We want to find, among 11 films with (11-20) faces, one whose ionisation energy is 5.389 eV to within 0.030 eV. Each candidate is calculated in turn with HSE06 in VASP 6.6.1. The geometries used here come from an earlier relaxation with PBEsol.

We begin from the band gap of each candidate, known from earlier calculations and shown in the table below.

```
candidate	crystal structure	film	band gap (eV)
K3Ca3Se2C3O7F3(11-20)	–	8 Å, Se at the surface	3.73
Al4C3(11-20)	R-3m	5.0 Å	0.89
Pb2SeS(11-20)	P3m1	10.4 Å	0.92
VGaC2(11-20)	P6_3mc	5.0 Å	1.01
Hg3Te2Se(11-20)	P3m1	9.1 Å	1.24
Na2BiSbS4(11-20)	–	8 Å, Sb at the surface	2.40
LiNbS2(11-20)	P6_3/mmc	8.3 Å	0.65
Mg5Si5Bi2As8(11-20)	–	10 Å, Bi at the surface	0.73
Ge(11-20)	P6_3/mmc	6.0 Å, H-capped	2.66
GaInSbAs(11-20)	P3m1	6.5 Å	1.25
KSn2AsBr2(11-20)	P-6m2	6.3 Å	0.57
```

Earlier results for films with (11-20) faces show that those with a larger band gap mostly have a higher ionisation energy. This guides the choice of the next candidate.

Starting with K3Ca3Se2C3O7F3(11-20), we obtain 5.699 eV. Being above the target, this points to a smaller band gap, so we try Ge(11-20) at 2.66 eV. It yields 5.403 eV. The result agrees with 5.389 eV within the tolerance, so this is the crystal that was sought.